H4C8N (P-1): finding the right pressure for a target effective hole mass

What pressure puts the effective hole mass of H4C8N (P-1) at 2.1 mₑ? Within 0.1 mₑ is good enough. We try settings one by one with HSE06+D3 in VASP 6.6.1. The choices are 0, 1, 2, 3 and 4 GPa. Those are the only settings we can run.

First run: 0 GPa. Result: 3.2 mₑ.

Too high at the extreme setting. So we can drop that end and look only the other way. 2 GPa is next. The result is 2.1 mₑ. That is close enough to 2.1 mₑ. The search is done after two runs.